The aim is to find the biaxial strain in the (001) plane at which the band gap of ScAlGaN3 (Imm2) reaches 1.434 eV, within 0.010 eV. Calculations with LDA in FLEUR answer this. Structural relaxation preceded these calculations and was done with PBE. Each calculation must use one of the settings -1, 0, +1 and +2 %. Settings outside this list are not available.

Starting at 0 %, the calculation returns 1.529 eV. Since the value is too high and one run gives no direction, the next run is at −1 %. It yields 1.439 eV. This result lies within the tolerance, so the search ends here.